### Setting the refractive index at 589 nm with excitons of H4CN2O (P-42_1m) through the choice of pressure

Calculations with G0W0+BSE in VASP determine at which pressure the refractive index at 589 nm with excitons of H4CN2O (P-42_1m) reaches 1.70 within 0.01. Prior to these calculations, the structures were relaxed with HSE06+D3. Runs exist for 0, 2, 4 and 6 GPa and for no other setting.

A first run at 0 GPa gives 1.60. The first run used an extreme setting and gave a value below the target, so only settings on one side remain. The next is 2 GPa, which gives 1.64. Since the last step fell short, the run at 4 GPa, further in the same direction, follows and gives 1.67. From a straight line through the last two results, the target lies at about 6.0 GPa. We run at 6 GPa, the nearest setting available, and obtain 1.70. This is within tolerance of the target, and the search ends.